Which of 10 crystals that contain tantalum has a volume per atom of 11.115 Å³, within 0.200 Å³? Calculations with LDA in Quantum ESPRESSO, one candidate at a time, can find out. For every candidate, the mean atomic mass is known in advance, as follows.

| candidate | structure | mean atomic mass (u) |
|---|---|---|
| TaMo | CsCl type | 138.4 |
| Ta2O5 | Pmm2 | 63.1 |
| Ta2CrRuN2 | P4mm | 90.5 |
| LiTaO3 | R3c | 47.2 |
| TiTaNbMo3 | Cmm2 | 101.6 |
| Zr2TaNbN4 | P-6m2 | 64.0 |
| TaAlRu2 | Heusler | 102.5 |
| TaNbCN | R3m | 75.0 |
| BaSrTa2O6 | P4/mmm | 68.3 |
| TaAl2Cu | P4/mmm | 74.6 |

Among crystals that contain tantalum, a higher mean atomic mass has mostly gone together with a larger volume per atom in earlier results, and that pattern guides the search. First up is TaMo, with a result of 15.971 Å³. Too high, then. Next is TaNbCN, whose mean atomic mass of 75.0 u is lower, and it yields 10.629 Å³. Since the value is below the target, Ta2CrRuN2 follows, its mean atomic mass of 90.5 u being higher. It returns 11.069 Å³. At 11.069 Å³, Ta2CrRuN2 is close enough to 11.115 Å³. It took three runs.